Which of these 12 crystals that contain calcium has a maximum zone-centre phonon frequency without LO shift of 739.86 cm⁻¹, give or take 30.00 cm⁻¹? We work through them one by one with MACE-MPA-0 runs in MACE.

Below is the bulk modulus per candidate, as found in earlier calculations.

```
candidate            bulk modulus (GPa)
Ca2HfRuO6 (C2/m)                    166
Ca2MgS3 (Immm)                       60
CaZrB4C4 (P4/m)                     206
CaCd2SbP (P3m1)                      42
CaSnSO2 (P4/mmm)                     77
BaSrCa2Sb2O (I4mm)                   43
Ca2MgO3 (P-3m1)                     115
SrCaAl4Si4 (P2/m)                    61
CaZn3O4 (P3m1)                      106
CaTa3Pb2O9 (P4/mmm)                 180
Ca2SiGeO6 (Fm-3m)                   179
CaIn2Se4 (I-42m)                     24
```

Earlier work on crystals that contain calcium suggests a rule of thumb: where the bulk modulus is higher, the maximum zone-centre phonon frequency without LO shift is mostly higher too. We follow it here. Run 1 is Ca2SiGeO6, and the maximum zone-centre phonon frequency without LO shift comes out as 861.69 cm⁻¹. The last result is above the target, so the search moves to a lower bulk modulus. Ca2HfRuO6, with 166 GPa, gives 745.03 cm⁻¹. That settles it: this is the crystal we were looking for.